# Uniaxial stress of ZrRuSi (Pnma) as a function of strain along [001] under uniaxial stress

Calculations in the unnamed plane-wave code with r2SCAN are used here. They should find the strain along [001] under uniaxial stress at which ZrRuSi (Pnma) reaches a uniaxial stress of −1.3 GPa, within 0.3 GPa. Each run must use one of the listed settings. These are -2.4, -1.2, +1.2 and +2.4 %.

The first run, at −2.4 %, gives −3.0 GPa. Here the result is too low. It is known that more stretching needs more tensile stress. Following this, we try −1.2 %. It yields −1.5 GPa. Close enough. The target of −1.3 GPa is reached, and the search ends after two runs.